We want to find, among 12 films that contain antimony, one with an ionisation energy of 5.58 eV, give or take 0.04 eV. Candidates are calculated one after another with LDA in Quantum ESPRESSO. We already have the band gaps of all the candidates from earlier work:

| candidate | crystal structure | film | band gap (eV) |
|---|---|---|---|
| B2SbAs(11-20) | R3m | 3.5 Å | 0.98 |
| Li3Zn2SbO6(010) | C2/m | 4.5 Å | 2.31 |
| Ga3SbAs2(10-10) | – | 10 Å, Sb at the surface | 0.16 |
| B3SbAsP(11-20) | P3m1 | 3.4 Å | 1.21 |
| LiZnSb(11-20) | P6_3mc | 4.3 Å | 0.93 |
| In5SbAs2P2(100) | I-4m2 | 8.6 Å | 0.64 |
| Ga3SbP2(11-20) | P3m1 | 7.9 Å | 0.78 |
| SbAs(11-20) | R3m | 6.1 Å | 0.19 |
| Al5SbAs3P(11-20) | R3m | 8.1 Å | 0.88 |
| Al2SbAs(11-20) | R3m | 18.7 Å | 0.49 |
| Ga2InSbAs2(11-20) | P3m1 | 8.4 Å | 0.77 |
| AlSb(110) | zinc blende | 19.5 Å | 0.58 |

Earlier results for films that contain antimony show that those with a larger band gap mostly have a higher ionisation energy, which guides the choice. The first candidate is B2SbAs(11-20), and its ionisation energy comes out as 5.35 eV. Since the value is too low, a crystal with a larger band gap comes next. That is B3SbAsP(11-20), at 1.21 eV, and it yields 5.59 eV. That makes this the crystal we were after, and the search is complete.